The question considered is which of 10 films with (001) faces that contain oxygen reaches an ionisation energy of 7.3 eV, with a tolerance of 0.2 eV. The ionisation energy is computed candidate by candidate, with PBEsol in VASP 6.6.1. For reference, the mean nearest-neighbour distances of the candidates, taken from earlier calculations, are as follows.

```
candidate       crystal structure                    film  mean nearest-neighbour distance (Å)
Y2HfO5(001)                  Cmcm                  10.8 Å                               2.0820
TaNO(001)                    C2/m                  19.2 Å                               1.9402
Zr3Sn2O10(001)                  –  8 Å, Sn at the surface                               2.0118
MgO(001)                rock salt                  16.8 Å                               2.1005
Mg2ZnO3(001)                 C2/m                  11.3 Å                               2.0395
Ta2O5(001)                   C2/c                  13.4 Å                               1.8796
SnSO(001)                   P2_13                   5.7 Å                               2.1665
CO2(001)                 P4_12_12                   4.2 Å                               1.2914
CsSbO2(001)                  C2/c                   9.4 Å                               2.2044
LiAlO2(001)              P4_12_12                  11.0 Å                               1.7716
```

In earlier results for films with (001) faces that contain oxygen, the ionisation energy was mostly lower when the mean nearest-neighbour distance was larger. This tendency is used to select among the candidates. For Y2HfO5(001), the first crystal calculated, the ionisation energy is 4.4 eV. Since the result is below target, LiAlO2(001) is chosen for its smaller mean nearest-neighbour distance of 1.7716 Å. It gives 6.3 eV. This result is too low. A crystal with a smaller mean nearest-neighbour distance is therefore next. This is CO2(001), with a mean nearest-neighbour distance of 1.2914 Å. It gives 9.2 eV. The search ended without a match. Taken together, the results so far and the search rule place the wanted crystal at a mean nearest-neighbour distance between 1.2914 Å and 1.7716 Å, but none of the untried candidates falls in that range. The closest result was that of LiAlO2(001), at 6.3 eV.